A search over crystals that contain arsenic for a chosen band gap

We search 11 crystals that contain arsenic for a band gap of 2.930 eV, allowing a deviation of 0.100 eV. The calculations, one candidate at a time, use B3LYP in PySCF. The structures entering these calculations come from an earlier relaxation with PBE.

Below you find the mean atomic mass of each candidate, taken as known before the search starts.

| candidate | structure | mean atomic mass (u) |
|---|---|---|
| AlInSbAs | Pmm2 | 84.6 |
| Ga3As2N | I-4m2 | 62.2 |
| AlInSbAs | R3m | 84.6 |
| AlIn3AsP3 | R3m | 67.4 |
| Al4AsP3 | Amm2 | 34.5 |
| In3As2N | I-4m2 | 84.7 |
| Ga3AsP2 | P3m1 | 57.7 |
| Al4As3P | P-43m | 45.5 |
| AlIn2As2P | P3m1 | 72.9 |
| Al2In2Sb2AsP | Pmm2 | 79.1 |
| In3AsP2 | P3m1 | 80.2 |

For crystals that contain arsenic, earlier results suggest that a higher mean atomic mass mostly goes with a smaller band gap. This trend helps us decide which candidate to try next.

As a first candidate we take Ga3AsP2, which gives 2.029 eV. That falls short of the target, so we move to Al4As3P, which has a lower mean atomic mass of 45.5 u. The calculation gives 2.940 eV. With this result the search is over, because this crystal is the one being sought.